**AgCl (rock salt): finding the thickness of a film with (001) faces that gives the wanted band gap**

We calculate the band gap of AgCl (rock salt) with PBEsol in VASP at several values of the thickness of a film with (001) faces, and stop when it reaches 1.28 eV within 0.02 eV. At present the workflow accepts just the settings 5.4, 10.9, 16.3 and 21.8 Å.

We begin with a run at 10.9 Å, which gives 0.95 eV. Too low so far. To learn which way to go, we add a run at 5.4 Å, which gives 1.27 eV. This falls within the tolerance, which completes the search in two runs.